The task: find, among 15 crystals that contain indium, a crystal whose band gap comes within 0.06 eV of 2.38 eV. Quantum ESPRESSO 7.5 computes one candidate after the other with PBE. The structures come from an earlier relaxation with PBEsol. The mean atomic mass of every candidate is already known, as the table below lists.

```json
[
  {"candidate": "Sc3GaIn3N7", "structure": "R3m", "mean atomic mass (u)": 46.22},
  {"candidate": "InBAs2", "structure": "P3m1", "mean atomic mass (u)": 68.87},
  {"candidate": "GaInSb2", "structure": "P3m1", "mean atomic mass (u)": 107.02},
  {"candidate": "GaInSbN", "structure": "R3m", "mean atomic mass (u)": 80.08},
  {"candidate": "YInN2", "structure": "P4/mmm", "mean atomic mass (u)": 57.94},
  {"candidate": "AlIn3N4", "structure": "P3m1", "mean atomic mass (u)": 53.43},
  {"candidate": "Nb6InSn", "structure": "Pm-3", "mean atomic mass (u)": 98.87},
  {"candidate": "Sr2Zn4InTl", "structure": "R-3m", "mean atomic mass (u)": 94.50},
  {"candidate": "InNiAg", "structure": "P3m1", "mean atomic mass (u)": 93.79},
  {"candidate": "Ga2In3As3P2", "structure": "Imm2", "mean atomic mass (u)": 77.06},
  {"candidate": "AlInP2", "structure": "Pmn2_1", "mean atomic mass (u)": 50.94},
  {"candidate": "GaInCu2Te4", "structure": "I-4", "mean atomic mass (u)": 102.75},
  {"candidate": "Al2InSb3", "structure": "P3m1", "mean atomic mass (u)": 89.01},
  {"candidate": "GaInN2", "structure": "Pm", "mean atomic mass (u)": 53.14},
  {"candidate": "Al5InN6", "structure": "P4/mmm", "mean atomic mass (u)": 27.81}
]
```

Among crystals that contain indium, a higher mean atomic mass mostly goes with a smaller band gap, according to earlier results. The search uses this to pick its next candidate.

GaInCu2Te4 goes first, with a band gap of 0.27 eV. Since the value lies below the target, we choose Al5InN6 for its lower mean atomic mass, 27.81 u. Its result is 2.39 eV. The result meets the target of 2.38 eV, so this crystal is the answer.